The question for this part of the work was at what biaxial strain in the (0001) plane the in-plane stress of CoCu (P3m1) comes to −6.731 GPa, within 0.600 GPa. We answered it with optB88-vdW calculations in SIESTA. Only the settings -1.5, -0.75, +0.75 and +1.5 % were available for runs, and no values between them have been computed.

We began at +1.5 % and obtained 4.929 GPa. Since more stretching needs more tensile stress, and the value found so far was too high, the search shifted to +0.75 %, where the result was 2.516 GPa. From a linear estimate based on the last two runs we expected the target at about −2.12 %, so we ran at −1.5 %, the closest setting available, and obtained −6.590 GPa. This lies within the tolerance, so the search ended here after three runs.

The runs discussed in this report are summarised below, arranged in the order in which they were performed.

| strain (%) | in-plane stress (GPa) |
|---|---|
| 1.5 | 4.929 |
| 0.75 | 2.516 |
| −1.5 | −6.590 |